For Ga2O3 (C2/m), we look for the biaxial strain in the (001) plane at which the band gap comes to 2.553 eV, within 0.010 eV. Each run is a calculation with PBE in CP2K. The crystal structures were relaxed beforehand with r2SCAN, a different method from the one used for these values. Calculations are available only at the following settings: -3, -2, -1 and 0 %.

Our starting point is 0 %, which gives 2.307 eV. Since the first run already sat at one end of the range of settings and its value was too low, the remaining candidates all lie on one side of it. Of these, -1 % comes next, and it gives 2.401 eV. A linear estimate from the last two runs puts the target at about -2.6 %. The nearest setting we can use is -3 %, and it gives 2.553 eV. With this, the target of 2.553 eV is met within the tolerance, and the search is complete.